Which of 8 crystals of space group P4/mmm had a maximum zone-centre phonon frequency without LO shift of 728.3 cm⁻¹, within 20.0 cm⁻¹? To find out, we calculated the maximum zone-centre phonon frequency without LO shift of one candidate at a time, using r2SCAN in VASP 6.6.1. The table below lists the mean atomic mass of each candidate, which was already known before the search.

```
candidate  mean atomic mass (u)
InSb2BrO4                 62.78
Sc5AlN6                   27.98
Sr2TiNbO6                 41.20
TiAlCu2                   50.49
SrAgO2                    56.87
Sc5GaN6                   31.55
NiPt2Sn                  141.89
Al2AsN                    35.72
```

We used a trend seen in earlier results for crystals of space group P4/mmm: those with a higher mean atomic mass mostly had a lower maximum zone-centre phonon frequency without LO shift. This guided which candidate we picked.

We began with Al2AsN and obtained a maximum zone-centre phonon frequency without LO shift of 498.9 cm⁻¹. This was too low, so next we chose a crystal with a lower mean atomic mass: Sc5AlN6, whose mean atomic mass is 27.98 u. It gave 807.5 cm⁻¹. A straight line through the last two results gave about 29.97 u for the mean atomic mass we needed. The closest candidate still available was Sc5GaN6, at 31.55 u, and it gave 732.7 cm⁻¹. That was close enough, and we had found the crystal we were after.